The question is which of the 13 crystals that contain aluminium reaches a Debye temperature of 229 K within 20 K. Each candidate gets its own calculation with MACE-MPA-0 in MACE 0.3.16.

For all candidates the mean atomic mass is known in advance.

```
candidate             mean atomic mass (u)
Al3CuP2Te2 (P-4m2)                      58
NbAlO4 (Pmma)                           31
AlInSe3 (R3c)                           76
AlGaInSb3 (P3m1)                        96
Ca4AlGa3Si4H4 (P3m1)                    32
Al2GaInO6 (R3)                          33
TiAl3Co2 (P-3m1)                        41
Al2GaBN4 (Pmm2)                         24
AlFe6SnC2 (Fm-3m)                       50
Al3Cu (P4/mmm)                          36
Al8InPb3 (P-3m1)                        79
AlCoCu (I4mm)                           50
YScAl2N4 (Pm)                           30
```

In crystals that contain aluminium, mean atomic mass and Debye temperature mostly move in opposite directions, according to earlier results. So a higher mean atomic mass points to a lower Debye temperature. This guides the choice.

1. The search starts with TiAl3Co2, whose Debye temperature is 423 K.
2. The result is above the target, so a crystal with a higher mean atomic mass comes next. This is Al3CuP2Te2, with 58 u. Its result is 306 K.
3. A straight line through the last two results reaches the target at a mean atomic mass near 69 u. The closest candidate still left is AlInSe3 (76 u), which gives 232 K.

Its value meets the target of 229 K. This is the crystal that was looked for.